For Cu3Ag3Sn2 (Amm2), the biaxial strain in the (010) plane is sought at which the density comes to 9.10 g/cm³ within 0.01 g/cm³. The runs use PBE in VASP. Calculations are available only at the following settings: -2, -1, 0, +1 and +2 %.

Starting at +1 %, the value comes out as 9.00 g/cm³. The result is too low, and because stretching a crystal usually lowers its density, the next setting is −1 %. It yields 9.10 g/cm³. This is within the tolerance, which ends the search after two runs.